Finding the biaxial strain in its plane that gives HfTeSe (single layer) a chosen film height

We want the biaxial strain in its plane at which HfTeSe (single layer) has a film height of 3.660 Å, within 0.006 Å. To find it, runs are made with PBE in VASP 6.6.1. A run may be requested at 0, +1.2, +2.4 and +3.6 %, but not at any other setting.

The first run, at +2.4 %, gives 3.605 Å. The value is too low. A single run cannot tell us in which direction to move, so we try +1.2 % next, which gives 3.658 Å. The value lies inside the tolerance, so the search finishes with two runs.